## Finding the share of Be replaced by Mg at which BeTe (zinc blende) has the wanted maximum zone-centre vibration frequency

The question for BeTe (zinc blende) is at which share of Be replaced by Mg its maximum zone-centre vibration frequency reaches 388.7 cm⁻¹, within 10.0 cm⁻¹. We answer it with r2SCAN calculations in the unnamed code. Only the settings 0, 25, 75 and 100 % are available for runs.

At 0 %, the starting point, the result is 537.2 cm⁻¹.

The first run already used the setting at the end of the range, and its value came out too high. Only settings on one side remain, so the next run used 25 %, which gave 477.5 cm⁻¹.

Taking a straight line through the last two runs, we expect the target near 62 %. The run at 75 %, the nearest setting available, gives 391.3 cm⁻¹.

The value is within the tolerance, and we stopped the search at this point, after three runs in total.